## Using the biaxial strain in the (001) plane to bring the mean nearest-neighbour distance of Co5Pd (Amm2) to a wanted value

The task in this exercise is to find the biaxial strain in the (001) plane that brings the mean nearest-neighbour distance of Co5Pd (Amm2) to 2.4183 Å, to within 0.0010 Å, using PBEsol as implemented in VASP. Calculations are available only at the following settings: -1.5, 0, +1.5 and +3 %.

A first calculation at 0 % returns 2.4355 Å.

Physics tells us that stretching a crystal usually moves its atoms apart. With the current value too high, the search moves to -1.5 %, which gives 2.4180 Å.

We have reached the target of 2.4183 Å within the tolerance, so we stop.